The task is to find a crystal among 10 crystals that contain lead whose formation energy is -0.37 eV/atom. A deviation of 0.09 eV/atom is allowed. We calculate one candidate after another with PBEsol in GPAW 26.7.0.

We already have the mean atomic mass of each candidate. The table shows these values.

| candidate | mean atomic mass (u) |
|---|---|
| NaPbAs (P4/nmm) | 101.70 |
| CdPbSe2 (Cm) | 119.39 |
| Li2GePbSe4 (I-4) | 76.20 |
| Ag2PbAsI (P3m1) | 124.95 |
| CoPb3S4 (Cmmm) | 101.10 |
| LiPb (WC type) | 107.07 |
| YNbPb2O6 (Amm2) | 69.22 |
| BaTi2PbO6 (P4mm) | 53.63 |
| SrAl2PbO6 (I-42m) | 44.48 |
| Cs4Pb4BrCl11 (Pm) | 91.51 |

The choice is guided by earlier results for crystals that contain lead. In those, the mean atomic mass and the formation energy mostly increase together. A higher mean atomic mass therefore points to a higher formation energy.

1. The first candidate is LiPb. Its formation energy comes out as -0.25 eV/atom.
2. This is too high. So we pick a crystal with a lower mean atomic mass: NaPbAs, with 101.70 u. It gives -0.10 eV/atom.
3. With NaPbAs, the result moved in the wrong direction. The rule of thumb failed here. Other factors besides the mean atomic mass must matter. The search goes on. We are above the target. Next is Cs4Pb4BrCl11, with a lower mean atomic mass of 91.51 u. Its result is -1.55 eV/atom.
4. By a straight line through the last two results, we need a mean atomic mass of about 99.80 u. CoPb3S4 has 101.10 u, the nearest value left. Its result is -0.29 eV/atom.

This crystal meets the tolerance. The search ends after four runs.